Screening films with (001) faces that contain boron by work function

Which of 12 films with (001) faces that contain boron has a work function of 4.794 eV, within 0.050 eV? The work function was calculated with PBEsol in GPAW 26.7.0, one candidate at a time.

The mean nearest-neighbour distance of each candidate is known from earlier calculations and listed below.

| candidate | crystal structure | film | mean nearest-neighbour distance (Å) |
|---|---|---|---|
| YB12(001) | Fm-3m | 11.2 Å | 1.76 |
| TaB(001) | – | 8 Å, Ta at the surface | 2.07 |
| Fe2MoB4(001) | Immm | 18.8 Å | 1.94 |
| Co4BP3(001) | – | 11 Å, B at the surface | 2.12 |
| AlNi3B2(001) | – | 9 Å, Al at the surface | 2.02 |
| Ni3B2C(001) | – | 9 Å, C at the surface | 1.88 |
| CoWB(001) | Pnma | 6.6 Å | 2.12 |
| Cr2WB3(001) | – | 9 Å, W at the surface | 1.96 |
| Ta3W2B5(001) | – | 8 Å, W at the surface | 2.05 |
| CrB(001) | Cmcm | 7.2 Å | 1.93 |
| Ni3B2P(001) | – | 9 Å, P at the surface | 2.00 |
| ZrB12(001) | Fm-3m | 7.4 Å | 1.74 |

For films with (001) faces that contain boron, previous calculations suggest a simple rule: where the mean nearest-neighbour distance is larger, the work function is mostly smaller. The next candidate is picked accordingly. First in line is Ta3W2B5(001). Its work function is 4.267 eV. Too low, so we looked for a smaller mean nearest-neighbour distance. The choice is CrB(001), whose mean nearest-neighbour distance is 1.93 Å, and the result is 4.827 eV. The calculation for CrB(001) gives 4.827 eV, which meets the target of 4.794 eV. In total the search used two runs.